For HfTi2WSi4 (Pm), the biaxial strain in the (001) plane was sought at which the strain normal to the plane equalled -2.484 % to within 0.300 %. The runs used PET-MAD-S 1.6 in UPET 0.3.1. Runs were possible only at the following settings: -3, -1.5, +1.5 and +3 %.

The first run, at -3 %, gave 2.996 %. At this point the result was too high. It is known that a crystal that is stretched in a plane usually gets thinner across it. The search therefore moved to +1.5 %, which gave -1.311 %.

A straight line through the last two runs reached the target at about +2.7 %. The nearest setting available was +3 %, which gave -2.467 %. This was within the tolerance of the target, and the search ended after three runs.